# A screen of crystals that contain selenium by density

We looked among 8 crystals that contain selenium for one whose density came to 6.91 g/cm³, within 0.09 g/cm³, calculating one candidate after another with SevenNet-l3i5+D3(BJ) in SevenNet 0.13.0. The table gives the mean atomic mass of each candidate, known in advance.

```
candidate           mean atomic mass (u)
Ga2SeS (R3m)                       62.62
Cd3TeSe2 (Cmc2_1)                 103.80
ZrHfSe4 (Pmmn)                     97.60
SrSbSe2F (P4/nmm)                  77.26
Zr2HfSe6 (C2/m)                    92.75
In4Te2SeS (P3m1)                  103.19
BiSbSe3 (R3m)                     113.53
LiScSe2 (I4_1/amd)                 52.46
```

Among crystals that contain selenium, a higher mean atomic mass had mostly gone together with a higher density in earlier results. The search made use of this.

The search began with SrSbSe2F, which gave 5.42 g/cm³. With the result too low, the next pick was BiSbSe3, whose mean atomic mass was higher at 113.53 u. It gave 6.98 g/cm³. That was close enough to 6.91 g/cm³, so this crystal was the one the search had been looking for. It took two runs.